Our task is to find, among 16 crystals of space group R-3m, a crystal whose elastic constant C11 is 283 GPa, within 20 GPa. We use PET-OMat-S in UPET 0.3.1 and calculate one candidate after another.

Before we start, it helps to look at the volume per atom of each candidate. These values come from earlier calculations:

```
candidate,volume per atom (Å³)
In2TeS,26.95
CoAuSi4,15.28
VSn3S8,23.37
AlGaAg,19.48
Ag6Au7,19.07
CrFeCu4Ge2,13.27
TaNiSi4,14.97
FeNi4S8,16.29
CoCuSi4,13.66
YAl4N5,9.64
Co3Cu,11.09
Zr2Ru3N5,10.52
NiO,9.43
LiFe6Si4,11.82
ZrSi3Ge2N8,10.00
Co3Cu4,11.37
```

We can use a trend seen in earlier results for crystals of space group R-3m. Those with a larger volume per atom mostly have a lower elastic constant C11, which tells us where to look.

First we calculate Zr2Ru3N5 and get an elastic constant C11 of 526 GPa. We are above the target, which points to a larger volume per atom. The next candidate is AlGaAg, with a volume per atom of 19.48 Å³, and it gives 79 GPa. The linear estimate from the last two results is a volume per atom of about 15.39 Å³. Among those left, CoAuSi4 is nearest at 15.28 Å³, and its result is 205 GPa. A straight line through the last two results puts the target at a volume per atom of about 12.68 Å³. Of the crystals left, CrFeCu4Ge2 comes nearest, with 13.27 Å³, and it gives 166 GPa. The value for CrFeCu4Ge2 went the wrong way, even though its volume per atom suggested otherwise. So the volume per atom is not all that counts, and we continue. We are below the target, which points to a smaller volume per atom. The next candidate is Co3Cu4, with a volume per atom of 11.37 Å³, and it gives 292 GPa. We have found our crystal, so the search is finished.